Among 14 crystals that contain nitrogen, one is sought whose minimum direct gap equals 4.890 eV to within 0.200 eV. Candidates are calculated one by one with PBE in GPAW. Prior to the calculations, each structure was relaxed using LDA.

For all candidates, the mean atomic mass is known in advance. The values are as follows.

| candidate | mean atomic mass (u) |
|---|---|
| GaAlN2 (P3m1) | 31.2 |
| TaNO (P2_1/c) | 70.3 |
| BN (wurtzite) | 12.4 |
| CuPN2 (I-42d) | 30.6 |
| AlN (wurtzite) | 20.5 |
| Ga3AlN4 (Cm) | 36.5 |
| ScInN2 (Cm) | 46.9 |
| Si3N4 (P31c) | 20.0 |
| ScInN2 (P3m1) | 46.9 |
| Si3Ge3N8 (R3) | 29.6 |
| AlB5N6 (Cm) | 13.8 |
| Zr3Si3N8 (R3) | 33.6 |
| Ge2SiN4 (P2_1/m) | 32.8 |
| ScInN2 (C2/m) | 46.9 |

Earlier results for crystals that contain nitrogen show that those with a higher mean atomic mass mostly have a smaller minimum direct gap. This guides the choice. The first candidate is ScInN2 (Cm). Its minimum direct gap comes out as 1.517 eV. This is too low, so a crystal with a lower mean atomic mass is next: Si3N4, with 20.0 u. It gives 4.802 eV. The result matches the target of 4.890 eV within the tolerance. This crystal is the one looked for.